Among 11 crystals that contain tantalum, one with a refractive index of 1.685, within 0.100, was sought. Candidates were calculated one after another with PBEsol, using VASP 6.6.1.

Values of minimum direct gap from earlier calculations were available for all candidates and are given below.

```
candidate,structure,minimum direct gap (eV)
Cs3TaO8,I-42m,3.35
TaFeSb,half-Heusler,1.55
TaNbIn2O8,P2,3.54
SrTaSbO6,F-43m,2.93
ScTaO4,P-1,3.46
TaIrSi,half-Heusler,1.38
YTaO4,Cmmm,2.70
K3TaO8,I-42m,3.32
YTaO4,I-4m2,3.02
YTaO4,I4_1/amd,4.36
Sr2TaAlO6,I4/m,3.59
```

For crystals that contain tantalum, earlier results indicated that the refractive index was mostly lower where the minimum direct gap was larger. This rule guided the search.

YTaO4 (Cmmm) was calculated first. Its refractive index was 2.217. A candidate with a larger minimum direct gap was needed because the result was too high. K3TaO8, with 3.32 eV, gave 1.661. This was the crystal sought, and the search ended after two runs.